Calculations at the PBEsol level with GPAW were used to find the strain along [0001] under uniaxial stress for which the volume per atom of ZrN (NiAs type) equals 11.69 Å³ to within 0.01 Å³. The search is limited to the values -0.5, 0, +0.5 and +1 %, at which calculations can be performed.

The first calculation, performed at 0 %, yielded 11.72 Å³.

The value obtained so far was too high. Since stretching a crystal usually gives it more volume, the search moved to −0.5 %, which gave 11.69 Å³. This is within the tolerance, and the search was therefore ended.